## Band gap of Mg3Sb2 (P-3m1) as a function of biaxial strain in the (0001) plane

This search determines the biaxial strain in the (0001) plane that gives Mg3Sb2 (P-3m1) a band gap of 0.66 eV within 0.02 eV. Each run is an r2SCAN calculation in GPAW. No runs can be made at settings other than -3, -1.5, 0, +1.5 and +3 %.

Starting at 0 %, the result is 0.61 eV. A second run at +3 % is needed to establish the direction, since the first value is too low. It gives 0.33 eV.

Since the last step moved the value away from the target, the next setting is −1.5 %, on the opposite side. The result is 0.66 eV. The value falls inside the tolerance, which ends the search.